## Picking a crystal by its formation energy: a look at crystals of four elements

Here the goal is a formation energy of -0.1841 eV/atom, to within 0.0300 eV/atom, and the candidates are 8 crystals of four elements. Using PBEsol+D3 in SIESTA, we calculate them one at a time.

Each candidate's mean atomic mass is known in advance, as the table shows:

```
candidate,mean atomic mass (u)
AlGa3As2P2 (Amm2),56.0
SiBPN4 (R3),18.0
Si4GeSnN8 (Pm),29.7
AlGa3Sb2P2 (Amm2),67.7
Ga2In2SbP3 (Amm2),73.0
AlGa3Bi2P2 (Amm2),89.5
Cd5HgSeS5 (P31m),83.5
AlGa2In3N6 (Cm),49.6
```

Previous results give us a rule of thumb for crystals of four elements. When their mean atomic mass is higher, their formation energy is mostly higher too, and this guides the choice.

AlGa3As2P2 goes first, and its formation energy comes out at -0.3907 eV/atom. The result is below the target, so we turn to a crystal with a higher mean atomic mass, namely AlGa3Sb2P2 (67.7 u), which gives -0.2100 eV/atom. That settles it: this crystal is the one we were after.